We want the biaxial strain in the (110) plane that brings the strain normal to the plane of TiH2 (I4/mmm) to 0.694 %, to within 0.200 %. Calculations with PBEsol in VASP are used to find it. Only the settings -1, -0.5, +0.5 and +1 % can be used for runs.

We start at +0.5 % and obtain -0.802 %. So far the result is too low, and a crystal that is stretched in a plane usually gets thinner across it. The search therefore moves to -1 %, on the side that corrects this, and obtains 1.431 %. The linear estimate from the last two runs is about -0.50 %, so the next run is at -0.5 %, the nearest available setting. It gives 0.740 %. That is close enough to 0.694 % to fall within the tolerance, and the search stops after three runs.